From 13 crystals of three elements, find one with a shear modulus of 46 GPa, to within 2 GPa. Candidates are calculated singly with PBEsol+D3 in SIESTA. Known volumes per atom of the candidates, from earlier calculations, are listed below.

| candidate | structure | volume per atom (Å³) |
|---|---|---|
| GaIn3Se4 | P3m1 | 27.292 |
| GaTlSe2 | I4/mcm | 25.119 |
| KBiO3 | R-3 | 17.298 |
| NaAgBr2 | R-3m | 23.779 |
| Al3AsP2 | Imm2 | 21.221 |
| AlAgO2 | R-3m | 10.877 |
| MgBe2As2 | P-3m1 | 15.339 |
| Rb4HCl3 | P4/mmm | 33.688 |
| ZnIn2O4 | spinel | 12.739 |
| MgCdSe2 | R3m | 26.945 |
| AlCuO2 | R-3m | 9.793 |
| SrMgSe2 | R-3m | 24.456 |
| MgCdTe2 | R3m | 33.381 |

Since earlier results for crystals of three elements mostly pair a larger volume per atom with a lower shear modulus, this trend directs the search.

First comes AlCuO2. Its shear modulus is 72 GPa. Since the value is too high, the search moves to a larger volume per atom. The choice is Al3AsP2 (21.221 Å³), which gives 43 GPa. A straight line through the last two results puts the target at a volume per atom of about 20.039 Å³. Of the crystals left, KBiO3 comes nearest (17.298 Å³) and gives 24 GPa. Against the rule of thumb, KBiO3 moved the value away from the target. The volume per atom alone does not decide, and the search goes on. Since the value is too low, the search moves to a smaller volume per atom. The choice is AlAgO2 (10.877 Å³), which gives 46 GPa. Since this result meets the target within the tolerance, this crystal is the answer.